## Finding the biaxial strain in the (001) plane that sets the minimum direct gap of PbTe (rock salt)

We seek the biaxial strain in the (001) plane that brings the minimum direct gap of PbTe (rock salt) to 1.386 eV. The tolerance is 0.005 eV. Calculations use GLLB-SC in GPAW. All geometries had been optimized with PBEsol before this work. Calculations are available only at 0, +0.5, +1 and +1.5 %.

The first run, at 0 %, gives 1.351 eV.

The search began at an end of the available settings. That result falls short of the target. The next candidate is +0.5 %, on the only side left. It yields 1.387 eV. The target is reached within the tolerance. In total, two runs were made.